Our task is to find, among 9 crystals of three elements, a crystal whose band gap equals 7.3 eV within 0.2 eV. Calculations with HSE06@PBE in GPAW 26.7.0 are carried out for one candidate at a time. The crystal structures used here had previously been relaxed with PBEsol. The mean atomic mass of each candidate is already known and is listed below.

```
candidate,structure,mean atomic mass (u)
Ga2BiN3,Cm,65
CaCO3,R-3c,20
Na4ClF3,Pm-3m,23
AlGaTe3,Cm,96
CdPb2Cl6,P-31m,82
Zr3Hf2O10,C2/m,53
K4SnS4,P-43m,45
Na7LiSe4,P-43m,40
Cd6Te5Se,Cm,116
```

Earlier results for crystals of three elements show that those with a higher mean atomic mass mostly have a smaller band gap. This guides the choice of the next candidate.

For CdPb2Cl6, the first candidate, the band gap is found to be 3.2 eV.

As the result is too low, we proceed to Na7LiSe4, whose mean atomic mass of 40 u is lower. The calculation gives 3.0 eV.

Contrary to the guide, the value for Na7LiSe4 departs from the target. The mean atomic mass does not account for everything, and the search is continued. Since the value is too low, the next candidate should have a lower mean atomic mass. We choose CaCO3 (20 u), which gives 7.2 eV.

This meets the requirement, and the search is complete after three runs.